We have 13 crystals of two elements and want one with a maximum zone-centre phonon frequency without LO shift of 519 cm⁻¹, within 10 cm⁻¹. The maximum zone-centre phonon frequency without LO shift is calculated for one candidate at a time, with PET-OMat-S using UPET.

Earlier calculations already give the mean nearest-neighbour distance of each candidate, as listed in the table below.

| candidate | structure | mean nearest-neighbour distance (Å) |
|---|---|---|
| Li3Bi | P6_3/mmc | 2.77 |
| NiAg3 | Cu3Au type | 2.83 |
| Pd3Si2 | P-6m2 | 2.50 |
| TiC | zinc blende | 2.05 |
| Zn3Sb2 | P4_2/nmc | 2.68 |
| Y3Ag4 | R-3 | 2.95 |
| Fe3Si | Cu3Au type | 2.53 |
| Si3P4 | P6_3/m | 2.25 |
| Ti8Cr | I4/mmm | 2.69 |
| NiCu4 | R-3m | 2.52 |
| TiAl2 | Cmmm | 2.73 |
| Ni2Ag3 | C2/m | 2.57 |
| ScAg | CsCl type | 2.98 |

For crystals of two elements, a larger mean nearest-neighbour distance has mostly gone together with a lower maximum zone-centre phonon frequency without LO shift in earlier results. We use this to decide which candidate to try.

We begin with Y3Ag4. Its maximum zone-centre phonon frequency without LO shift comes out as 156 cm⁻¹.

Below the target: a smaller mean nearest-neighbour distance is needed, and Si3P4, at 2.25 Å, gives 520 cm⁻¹.

This matches the target within the tolerance, so this crystal is the one we were looking for.